The task is to find which of 15 crystals that contain silicon has a minimum direct gap of 7.762 eV, within 0.300 eV. The minimum direct gap is computed with PBE0@PBE in GPAW, one candidate at a time. Before these calculations, all structures had been relaxed with r2SCAN. We already have the mean atomic mass for all candidates, as listed here.

```
candidate         mean atomic mass (u)
Si2GeSnO8 (P3)                   31.29
HfSiO4 (I4_1md)                  45.10
Si5Ge (Imm2)                     35.51
Si7SnC8 (Cm)                     25.71
Zr2SiSnO8 (Pmmm)                 38.10
SiO2 (P3_221)                    20.03
SiGe7 (P3m1)                     67.06
SiGe5 (Imm2)                     65.21
Cs2SiF6 (Fm-3m)                  45.32
Si2GeCO8 (C2)                    22.40
SiGe2 (I-4m2)                    57.78
Si3GeO8 (P1)                     23.74
Si2GeSnO8 (Immm)                 31.29
Al2SiO5 (Cmcm)                   20.26
SiGe3O8 (P2/m)                   31.16
```

We rely on a trend seen earlier for crystals that contain silicon: where the mean atomic mass is higher, the minimum direct gap is mostly smaller. This helps decide which candidate comes next. The first candidate is SiGe3O8, and its minimum direct gap comes out at 5.002 eV. That is below the target, so the next candidate should have a lower mean atomic mass: SiO2, whose mean atomic mass is 20.03 u. It gives 8.869 eV. A straight line through the last two results suggests a mean atomic mass near 23.22 u. Si3GeO8, at 23.74 u, is the nearest remaining candidate and yields 7.803 eV. That meets the requirement, and this crystal is the one the search was after. The search took three runs.